**Setting the band gap of KCl (rock salt) through the share of K replaced by Rb**

The aim here is to find the share of K replaced by Rb at which KCl (rock salt) has a band gap of 4.907 eV, within 0.004 eV, using PBEsol calculations in FLEUR MaX-R8.1. The permitted settings are fixed at 0, 25, 50, 75 and 100 %, and no other values can be requested.

Starting at 100 % gives a value of 4.898 eV.

With the first run at the limit of the range giving too low a value, the remaining settings all lie on one side of it. Of these, 50 % is taken next. The result is 4.933 eV.

With the target bracketed by 50 % and 100 %, the search continues at 75 %. The result is 4.908 eV.

With this value inside the tolerance, the workflow finishes.

For reference, the runs are tabulated below in the sequence in which they were made.

| share replaced (%) | band gap (eV) |
|---|---|
| 100 | 4.898 |
| 50 | 4.933 |
| 75 | 4.908 |